Screening crystals that contain selenium for a target minimum direct gap

Among 9 crystals that contain selenium, one with a minimum direct gap of 2.15 eV, within 0.10 eV, is sought. Calculations use PBE0@PBE in GPAW, one candidate per run. Crystal structures were relaxed beforehand with PBEsol.

The candidates, with their known mean atomic mass:

\begin{tabular}{lrr}
\hline
candidate & structure & mean atomic mass (u) \\
\hline
Ge2SnTe2Se & P3m1 & 100 \\
CdGePbSe4 & I-4 & 101 \\
MgSiSe3 & R-3 & 58 \\
CdSe4S & Pmn2\_1 & 77 \\
PbSe & rock salt & 143 \\
Zn2SeS & Cm & 60 \\
SrLi4Se2I2 & P4/mmm & 59 \\
Mg3SeS2 & I-4m2 & 36 \\
MgCdSeS & P3m1 & 62 \\
\hline
\end{tabular}

The choice is guided by earlier results for crystals that contain selenium: where the mean atomic mass is higher, the minimum direct gap is mostly smaller.

Candidate one, MgCdSeS, yields 3.37 eV.

The result is above target. Next is Ge2SnTe2Se, with a higher mean atomic mass of 100 u, giving 1.03 eV.

A straight-line estimate gives a mean atomic mass of about 82 u. Of the remaining candidates, CdSe4S at 77 u is nearest. Result: 2.12 eV.

This is close enough to 2.15 eV. The crystal sought has been found after three runs.